## Finding the share of Si replaced by Ta that gives SiGe (zinc blende) the wanted mean nearest-neighbour distance

The goal is a mean nearest-neighbour distance of 2.444 Å for SiGe (zinc blende), within 0.002 Å. We vary the share of Si replaced by Ta and calculate each setting with PBEsol in GPAW. We pick the answer from 0, 25, 50, 75 and 100 %, because those are the only settings we can run.

The first run, at 100 %, gives 2.506 Å.

Our first run sits at an extreme setting, and its value comes out too high. Only settings on one side remain, so we try 50 % next, which gives 2.445 Å.

This lies within the tolerance, so the search stops here after two runs.